# Tuning the lattice parameter c of Al3GaIn2N6 (P31m) by share of N replaced by P

For Al3GaIn2N6 (P31m), the share of N replaced by P giving a lattice parameter c of 6.2776 Å, within 0.0600 Å, is located through PBE calculations in VASP. Calculations can be set up at 0, 33.3, 50, 83.3 and 100 % and at no other settings.

The first run, at 0 %, gives 5.3587 Å. The opening run at the end of the available range fell short of the target. With one side excluded, 50 % is tried next. It gives 5.8095 Å. The trend is correct but the target is not reached. At 83.3 %: 6.3026 Å. With this result inside the tolerance, the search ends. It took three runs.